# Ionisation energy of BiSbTe2Se (single layer) as a function of biaxial strain in its plane

At which biaxial strain in its plane does the ionisation energy of BiSbTe2Se (single layer) reach 5.271 eV, to within 0.009 eV? Calculations with SCAN in VASP answer this. Crystal structures were relaxed with PBE before these calculations. The choice is restricted to -1, 0, +1 and +2 %.

A first run is made at +1 %. It gives 5.396 eV. The value is above the target. With only one run the direction is unclear, so 0 % is tried next, giving 5.341 eV.

A straight line through the two latest points meets the target at roughly -1.3 %. Next is -1 %, the nearest available, giving 5.272 eV. The result is within the tolerance. The search is complete after three runs.